The effective electron mass of 8 crystals of two elements is calculated one candidate at a time, with PBE+D3 in GPAW 26.7.0, until one reaches 0.424 mₑ within 0.010 mₑ. The crystal structures had been relaxed with PBEsol before these calculations.

Values of the minimum direct gap, taken from earlier calculations, are listed for all candidates.

```json
[
  {"candidate": "Si3N4", "structure": "P6_3/m", "minimum direct gap (eV)": 4.440},
  {"candidate": "Ge3N4", "structure": "P31c", "minimum direct gap (eV)": 2.285},
  {"candidate": "CdS", "structure": "wurtzite", "minimum direct gap (eV)": 1.224},
  {"candidate": "Si3N4", "structure": "P31c", "minimum direct gap (eV)": 4.781},
  {"candidate": "BeTe", "structure": "zinc blende", "minimum direct gap (eV)": 3.812},
  {"candidate": "Sn3N4", "structure": "P31c", "minimum direct gap (eV)": 0.357},
  {"candidate": "SnO2", "structure": "I4_1/amd", "minimum direct gap (eV)": 1.726},
  {"candidate": "BeS2", "structure": "Cccm", "minimum direct gap (eV)": 1.100}
]
```

The choice is guided by earlier results for crystals of two elements: a larger minimum direct gap usually comes with a larger effective electron mass.

The first candidate is CdS, with an effective electron mass of 0.131 mₑ. The value lies below the target, so BeTe is chosen for its larger minimum direct gap, 3.812 eV. It yields 0.285 mₑ. The result lies below the target, so Si3N4 (P31c) is tried next, as its minimum direct gap is larger (4.781 eV). It gives 0.695 mₑ. Drawing a straight line through the two most recent results points to a minimum direct gap of roughly 4.141 eV. Among the candidates left, Si3N4 (P6_3/m) lies closest, at 4.440 eV, and its calculation returned 0.501 mₑ. After four runs, no crystal was found. The results so far and the guiding rule place the minimum direct gap of the wanted crystal between 3.812 eV and 4.440 eV. None of the remaining candidates lies in this interval. The nearest value was that of Si3N4 (P6_3/m), 0.501 mₑ.